## Setting the share of Ge replaced by Si to match a wanted formation energy for PdPtGe2 (Pmc2_1)

We want to find the share of Ge replaced by Si at which PdPtGe2 (Pmc2_1) has a formation energy of −0.6009 eV/atom, give or take 0.0100 eV/atom. The runs use LDA in SIESTA. The set of settings that can be run is fixed to 0, 25, 50, 75 and 100 %.

The first run, at 0 %, gives −0.4797 eV/atom. With the first run at the end of the range already too high, every remaining candidate lies on one side. The workflow picks 50 % and obtains −0.5731 eV/atom.

A straight line through the last two runs reaches the target at about 65 %. The nearest available setting is 75 %, which gives −0.6271 eV/atom. Between 50 % and 75 %, two adjacent settings, the result crosses −0.6009 eV/atom, but neither lands within the tolerance. The nearest result is −0.6271 eV/atom, from 75 %. Interpolating linearly between them gives an estimate of about 63 %.